Target minimum direct gap for WMoO6 (P2_1/m): search over biaxial strain in the (001) plane

The biaxial strain in the (001) plane is sought at which WMoO6 (P2_1/m) has a minimum direct gap of 1.82 eV, to within 0.04 eV. The minimum direct gap is calculated with rVV10 using VASP 6.6.1. Calculations are available only at the following settings: -2, -1, 0, +1 and +2 %.

At 0 %, the first run yields 2.22 eV. The value is too high. One run does not indicate the direction, so a second run follows at -2 %, giving 1.84 eV. The deviation from the target is within the tolerance. The search therefore ends.